At which biaxial strain in the (10-10) plane does the band gap of InGaZnO4 (R3m) reach 2.643 eV, within 0.010 eV? Calculations with TASK in VASP answer this. All crystal structures were first relaxed with a different method, namely HSE06, and then used in these calculations. We are restricted to the settings 0, +0.5, +1 and +1.5 %, since these are the only ones for which calculations can be run.

Starting at +0.5 %, we find 2.668 eV.
That lies above the target, but from one point we cannot yet tell the direction. A second run at +1.5 % gives 2.580 eV.
The last two runs, joined by a straight line, point to roughly +0.78 %. At +1 %, the nearest available setting, the result is 2.619 eV.
The available settings do not allow the target of 2.643 eV to be met within the tolerance. The two neighbouring settings +0.5 % and +1 % bracket it, and +1 % comes nearer, with 2.619 eV. A straight line between their results meets the target at about +0.76 %.